## Selecting among crystals that contain titanium by density

We screened 12 crystals that contain titanium for a density of 2.4 g/cm³, within 0.3 g/cm³, by calculating one candidate at a time with PBE in VASP. The mean atomic mass, already known for every candidate, is listed in the following table.

```
candidate         structure  mean atomic mass (u)
TiPdBr3                P4mm                    79
TiO2               fluorite                    27
TiTa2           cubic Laves                   137
TiH6                  Pm-3m                     8
Ti2In                P6/mmm                    70
TiPt3            Cu3Au type                   158
TiSnS4               P4/mmm                    49
TiHg2              fluorite                   150
Ti2Ta                  Immm                    92
Ti6Ge                I4/mmm                    51
TiMoSe3    cubic perovskite                    76
Ti3PtGe              P6/mmm                    82
```

For crystals that contain titanium, earlier results indicated that the density was mostly higher when the mean atomic mass was higher. The choice of candidates followed this trend.

The search started with Ti2Ta and obtained 8.5 g/cm³.

As the result was too high, TiO2 followed, with a lower mean atomic mass of 27 u. It gave 4.7 g/cm³.

The result exceeded the target, so a candidate with a lower mean atomic mass was calculated next. For TiH6, with 8 u, the result was 2.5 g/cm³.

This crystal was accordingly the one sought, and no further candidates were examined after three runs.